Search over pressure for a target lattice parameter c of ZrCo2Si2 (I4/mmm)

At which pressure does the lattice parameter c of ZrCo2Si2 (I4/mmm) reach 9.4143 Å, within 0.0100 Å? PBEsol calculations in VASP are used to find out. The accessible settings are limited to 0, 5, 10, 15 and 20 GPa.

Starting from 0 GPa gives 9.5835 Å. The value so far is too high. Since pressure usually shortens the lattice parameters, the next run uses 5 GPa, which gives 9.5125 Å. The last two runs, joined by a straight line, point to about 11.9 GPa. At 10 GPa, the nearest setting available, the result is 9.4482 Å. The last step helped but fell short. The run at 20 GPa, further along, gives 9.3359 Å. A straight line through the two latest results crosses the target at roughly 13.0 GPa. With 15 GPa as the nearest available setting, the run gives 9.3897 Å. No available setting reaches the target of 9.4143 Å within the tolerance. The target lies between the results at the neighbouring settings 10 GPa and 15 GPa, but neither is close enough. The closest is 15 GPa, with 9.3897 Å. A straight line between the two results reaches 9.4143 Å at about 12.9 GPa.